Sought: a crystal among 12 crystals that contain palladium whose net spin moment per atom is 1.58 μB, within 0.05 μB. The net spin moment per atom is obtained with WC in FLEUR, for one candidate at a time. Relaxation of the crystal structures had been carried out with PBE in advance. Earlier calculations provide the density of states near the Fermi level of every candidate. The values are shown below.

```
candidate	structure	DOS within 0.2 eV of the Fermi level (states/eV per atom)
Ni2PdPt	Pmmm	1.544
Ni2PdPt	R-3m	1.567
MnCoNiPd	Pmm2	0.789
NiPd	P4/mmm	1.690
CoNiPdPt	P4mm	1.175
FePd3	Cu3Au type	0.847
Ni2PdPt	I4/mmm	1.533
FeCoPd	P3m1	1.184
FeNiPdPt	Pmmm	0.863
SmGa3Pd	I-4m2	2.656
Ti6PdPt	P4/mmm	1.627
NiPdPt2	Pmmm	1.625
```

For crystals that contain palladium, earlier results indicate that the net spin moment per atom mostly falls as the density of states near the Fermi level rises. Candidates were therefore chosen on this basis. First, FeNiPdPt is calculated, giving a net spin moment per atom of 1.17 μB. Since the value is too low, a candidate with a lower density of states near the Fermi level is chosen. MnCoNiPd (0.789 states/eV per atom) gives 1.57 μB. The target 1.58 μB is thereby met, so this crystal was taken as the one looked for.